# A crystal with the target maximum zone-centre phonon frequency without LO shift among crystals of space group Amm2

I looked for a crystal among 15 crystals of space group Amm2 whose maximum zone-centre phonon frequency without LO shift is 420.3 cm⁻¹, allowing 20.0 cm⁻¹ either way, using PET-OMat-S in UPET on one candidate at a time.

For reference, here is the mean nearest-neighbour distance of every candidate from earlier calculations.

<table>
<tr><th>candidate</th><th>mean nearest-neighbour distance (Å)</th></tr>
<tr><td>Mg6AuSb</td><td>2.8935</td></tr>
<tr><td>TaNbN2</td><td>2.2344</td></tr>
<tr><td>Zn3GaNi3As</td><td>2.5472</td></tr>
<tr><td>AlGa7Au4</td><td>2.6605</td></tr>
<tr><td>Rb6SbPTe8</td><td>3.0055</td></tr>
<tr><td>PtIrRuMo3</td><td>2.7360</td></tr>
<tr><td>Cu5IrWMo</td><td>2.5541</td></tr>
<tr><td>TaReMoP3</td><td>2.4699</td></tr>
<tr><td>GdYGe2</td><td>2.8504</td></tr>
<tr><td>MnCu7Sb4</td><td>2.6210</td></tr>
<tr><td>ZrMoSi3Ge</td><td>2.6991</td></tr>
<tr><td>Zr3Ta2CN4</td><td>2.2675</td></tr>
<tr><td>VWB2</td><td>2.0595</td></tr>
<tr><td>Zr3Ta3Pb4</td><td>2.9136</td></tr>
<tr><td>La2CoPdSi4</td><td>2.5518</td></tr>
</table>

Among crystals of space group Amm2, a larger mean nearest-neighbour distance has mostly gone with a lower maximum zone-centre phonon frequency without LO shift in earlier results, so I let that guide which candidate to try.

My first calculation is for MnCu7Sb4. The result is 227.2 cm⁻¹. Too low, so I move to a smaller mean nearest-neighbour distance and pick Zr3Ta2CN4 (2.2675 Å). The result is 572.0 cm⁻¹. Drawing a straight line through the two most recent results, the target corresponds to a mean nearest-neighbour distance of roughly 2.4230 Å. Of the candidates left, TaReMoP3 (2.4699 Å) is nearest, and its result is 425.9 cm⁻¹. This is the crystal I was looking for.